We want to find the biaxial strain in the (001) plane at which the band gap of SiGe5N8 (Pm) reaches 2.38 eV, within 0.03 eV. To answer this, we run calculations with BLYP in Quantum ESPRESSO. The crystal structures come from an earlier relaxation with r2SCAN. We can only run the calculations at -3, -1.5, 0, +1.5 and +3 %.

We start at 0 % and obtain 2.60 eV. Because the result is too high and one run gives no direction, we add a run at +1.5 %, which yields 2.39 eV. This lies within the tolerance of the target, so the search ends after two runs.